**Which of the crystals of space group R-3 that contain fluorine has the wanted band gap**

The question was which of 8 crystals of space group R-3 that contain fluorine reaches a band gap of 2.75 eV within 0.20 eV, and we answered it by calculating one candidate at a time with PBE in GPAW. Each structure was first relaxed with PBEsol, and these calculations started from the result.

The table gives the known mean atomic mass of every candidate.

\begin{tabular}{lr}
\hline
candidate & mean atomic mass (u) \\
\hline
LiPF6 & 19 \\
ScInF6 & 34 \\
LiBiF6 & 41 \\
LiAsF6 & 24 \\
LiSbF6 & 30 \\
LiAuF6 & 40 \\
CsBrF6 & 41 \\
CuSnF6 & 37 \\
\hline
\end{tabular}

In earlier results for crystals of space group R-3 that contain fluorine, the band gap was mostly smaller where the mean atomic mass was higher. The search uses this as a guide. A first calculation for ScInF6 yields a band gap of 5.89 eV. The value is above the target, and the next candidate therefore has a higher mean atomic mass. For LiBiF6, with 41 u, the result is 2.77 eV. This lies within the tolerance around the target of 2.75 eV, so this crystal is the one sought, found after two runs.